Search for the pressure that sets the lattice parameter c of HfTi2Pb3O9 (Cmmm)

The aim is to find the pressure at which HfTi2Pb3O9 (Cmmm) has a lattice parameter c of 4.0560 Å, within 0.0030 Å. The lattice parameter c is calculated with BLYP in SIESTA. The available settings are limited to 0, 2, 4, 6 and 8 GPa.

At 0 GPa, the first run yields 4.1045 Å. So far the value is too high. The next setting, 2 GPa, is chosen on the side indicated by the fact that pressure usually shortens the lattice parameters, and it gives 4.0882 Å.

A straight line through the two latest runs meets the target at roughly 6.0 GPa. The next run is therefore at 6 GPa, the nearest available setting, giving 4.0578 Å. At 6 GPa, with 4.0578 Å, the result lies within the tolerance, and the search ends after three runs.